**Selecting among crystals of three elements a crystal with a prescribed transverse speed of sound**

Using PET-OMAD-S in UPET 0.3.1, the transverse speed of sound is calculated for one candidate after another, in order to find which of 14 crystals of three elements reaches 3.8 km/s within 0.1 km/s.

The candidates are listed below together with their known mean atomic mass.

| candidate | structure | mean atomic mass (u) |
|---|---|---|
| AlB3N4 | Cm | 14.43 |
| Sc2AlGa | P4/mmm | 46.65 |
| SrCuP | P6_3/mmc | 60.71 |
| Si10GeSn | Cm | 39.35 |
| Cd2TeSe | Cm | 107.85 |
| BiAsO4 | I4_1/a | 57.98 |
| TiNbAl10 | R-3 | 34.22 |
| CsK3F4 | Pm-3m | 40.77 |
| Al2GaP3 | P3m1 | 36.10 |
| Sc4Cu3Ru | Im-3m | 58.94 |
| TiWO5 | Pmn2_1 | 44.53 |
| ScAlO3 | R3c | 23.99 |
| LiPF6 | R-3 | 18.99 |
| ZrSiO4 | Cmmm | 30.55 |

Among crystals of three elements, the transverse speed of sound has in earlier results mostly fallen as the mean atomic mass rises, and the search is guided accordingly.

The first candidate is SrCuP, whose transverse speed of sound comes out as 3.1 km/s.

The result lies below the target. The next choice is therefore Sc2AlGa, whose mean atomic mass of 46.65 u is lower. Its result is 3.1 km/s.

Since the value is too low, a candidate with a lower mean atomic mass is chosen, namely Al2GaP3 (36.10 u). The calculation gives 3.8 km/s.

The result matches the target of 3.8 km/s within the tolerance, so this crystal is the one looked for, found after three runs.